Using PBEsol in VASP, we look for the pressure that brings the maximum atomic spin moment of CrMo3N4 (P-3m1) to 0.856 μB, allowing a tolerance of 0.010 μB. Calculations are available only at the following settings: 0, 5, 10 and 15 GPa.

At 0 GPa, the initial run returns 1.131 μB. A value that is too high at the very end of the range leaves only one direction open. The search accordingly moves to 5 GPa, where the result is 1.019 μB. Fitting a straight line to the last two results gives an estimate of about 12.3 GPa. The nearest available choice is 10 GPa, where the calculation returns 0.934 μB. A linear estimate from the last two results places the target near 14.6 GPa. We therefore run at 15 GPa, the closest available setting, and obtain 0.858 μB. The value falls within the tolerance, and the search stops here, having used four runs.